Which of 11 crystals that contain tantalum has a density of states near the Fermi level of 0.695 states/eV per atom, within 0.020 states/eV per atom? The density of states near the Fermi level is calculated for one candidate at a time, with PBE in GPAW 26.7.0. Before these calculations, all structures were relaxed with r2SCAN. Already available for all candidates is the mean atomic mass, shown in the table.

```
candidate	mean atomic mass (u)
Ta3WMo2 (Amm2)	153.1
Ta2F (Fmmm)	127.0
TiTaNbN3 (Imm2)	60.6
TaRu (P4/mmm)	141.0
Ta2Cl (C2/m)	132.4
TaNbSiC (R3m)	78.5
TaSi2C3 (I-4m2)	45.5
TaNb2N3 (Cm)	68.1
TiTaSi2 (Pmm2)	71.2
TaSi3Ge2C2 (Pm)	54.3
TaN (NiAs type)	97.5
```

Within crystals that contain tantalum, those with a higher mean atomic mass have mostly shown a higher density of states near the Fermi level in earlier results, and this guides the search.

Calculating TaSi2C3 first gives a density of states near the Fermi level of 0.360 states/eV per atom.

Too low. A higher mean atomic mass should help, so TaN (97.5 u) comes next and yields 0.254 states/eV per atom.

The rule of thumb did not hold for TaN, whose result lies further from the target. The mean atomic mass alone does not decide the outcome, and the search continues. Since the value is too low, we turn to Ta3WMo2, with a higher mean atomic mass of 153.1 u. The result is 0.690 states/eV per atom.

This crystal is the one that was looked for, and the search ends here.